Progress on adjusting biaxial strain in the (100) plane to bring the mean nearest-neighbour distance of NbGaPb2O6 (P4/mmm) to a target value

We want to find the biaxial strain in the (100) plane at which the mean nearest-neighbour distance of NbGaPb2O6 (P4/mmm) comes to 2.1497 Å, to within 0.0003 Å, using MACE-MPA-0 calculations in MACE. The calculations can be done at -0.5, 0, +0.5 and +1 % and at no other settings.

The search begins at 0 %, with a result of 2.1481 Å. Our current value was too low. Physics helps here: stretching a crystal usually moves its atoms apart. That fixes the side of the next setting, +1 %, and the run there gave 2.1504 Å.

A straight line through the last two runs reaches the target at about +0.70 %. The nearest setting available is +0.5 %, and it gives 2.1496 Å. This lies close enough to the target value of 2.1497 Å, so no further runs are needed.